The question is which share of S replaced by Se gives CdS (zinc blende) a band gap of 0.66 eV, allowing 0.03 eV. It is settled by AM05 calculations in Elk 10.4.9. The geometries used here come from an earlier relaxation with PBEsol. Calculations are available only at the following settings: 0, 25, 50, 75 and 100 %.

The search begins at 50 %, with a result of 0.79 eV. Too high, and with only one point the trend is unknown. A run at 100 % gives 0.58 eV. The last two runs, joined by a straight line, point to roughly 81 %. 75 % is the closest setting available and yields 0.68 eV. With that, the result lies within the tolerance, and the search stops after three runs.